Searching crystals that contain indium for a target formation energy

The task is to find, among 11 crystals that contain indium, a crystal whose formation energy is -0.308 eV/atom within 0.030 eV/atom. Each candidate is calculated in turn with PBEsol, using VASP 6.6.1. Table: volume per atom for each candidate, taken from earlier calculations.

```
candidate,structure,volume per atom (Å³)
MgIn2O4,spinel,12.82
In4Cu4SeS7,Imm2,21.18
InCdSbS4,I-4,26.26
InBBi2,R3m,26.42
Al2Ga3InP6,P-4m2,21.05
In4CuAu3,P2/m,21.03
Zn2GaIn3Te8,C2,31.94
GaInSe2,I222,24.43
InAgO2,P3m1,16.06
Ga3InB2P6,P-4m2,17.70
Al3Ga2In2Sb7,I-4m2,30.54
```

The choice of candidate rests on a trend from earlier results for crystals that contain indium. Those with a larger volume per atom mostly show a higher formation energy.

The calculation for Al2Ga3InP6, the first candidate, gives -0.411 eV/atom.

Below the target: the next choice is In4Cu4SeS7, with a larger volume per atom of 21.18 Å³, giving -0.494 eV/atom.

For In4Cu4SeS7, the result lies further from the target than before. This shows that the volume per atom does not determine everything. With the value below the target, GaInSe2 is chosen for its larger volume per atom of 24.43 Å³. It yields -0.403 eV/atom.

From a straight line through the two latest results, the target lies at a volume per atom of roughly 27.82 Å³. We take InBBi2, with 26.42 Å³, and obtain 0.552 eV/atom.

The linear estimate from the last two results places the target near a volume per atom of 24.63 Å³. The closest candidate left is InCdSbS4 (26.26 Å³), which yields -0.327 eV/atom.

Its value matches the target of -0.308 eV/atom within the tolerance, so this is the crystal we were looking for.